Which biaxial strain in the (001) plane gives TeO2 (P4_12_12) the median optical transition energy we want?

Using LAK in VASP, we search for the biaxial strain in the (001) plane at which the median optical transition energy of TeO2 (P4_12_12) equals 6.71 eV within 0.01 eV. You can only run the calculation at the following settings: 0, +1, +2 and +3 %.

We start at 0 % and get 6.77 eV. Our first run sat at the end of the range of settings, and its value came out too high. Only settings on one side remain, so we try +2 % next, which gives 6.65 eV. A linear estimate based on the last two runs points to about +1.0 %. We take the nearest available setting, +1 %, which gives 6.71 eV. That is close enough to the target of 6.71 eV, and we stop after three runs.